**Finding the biaxial strain in the (001) plane that gives ZnCu2SiTe4 (I-42m) a target volume per atom**

Which biaxial strain in the (001) plane brings the volume per atom of ZnCu2SiTe4 (I-42m) to 27.058 Å³, within 0.030 Å³? The answer is sought with HSE06 in VASP. Calculations are available only at the following settings: 0, +0.8, +1.6 and +2.4 %.

At 0 %, the result is 26.791 Å³.

So far the result is too low. It is known that stretching a crystal usually gives it more volume. The search therefore continues with +0.8 % and obtains 27.074 Å³. This lies within the tolerance of the target, so the search ends after two runs.